# Al2Ga3InN6 (Cm): density controlled by biaxial strain in the (001) plane

We sought the biaxial strain in the (001) plane at which the density of Al2Ga3InN6 (Cm) reaches 5.432 g/cm³ within 0.010 g/cm³, using PET-OMat-S+D3(BJ) calculations in UPET. Calculations are available only at the following settings: -2, -1, 0, +1 and +2 %.

We began at −2 %, which yields 5.571 g/cm³.

It is known that stretching a crystal usually lowers its density. As the value so far was too high, the search moved to 0 %, where the result was 5.430 g/cm³. At 0 %, the result of 5.430 g/cm³ lies within the tolerance, and the search ends after two runs.